We searched for the shear strain between [110] and [001] that gave BaZrO3 (cubic perovskite) a minimum direct gap of 5.734 eV, within 0.010 eV. The calculations used HISS+SOC in the unnamed code. The crystal structures had been relaxed with r2SCAN before these calculations. Runs were possible only at 0, +1.5, +3 and +4.5 %.

We started at +1.5 %. The result was 5.667 eV. This was too low. With one run only, the direction was unknown. A run at +3 % gave 5.583 eV. We drew a straight line through the last two results. It hit the target near +0.3 %. We ran the closest setting, 0 %, and got 5.731 eV. That fell within the tolerance. No further run was needed.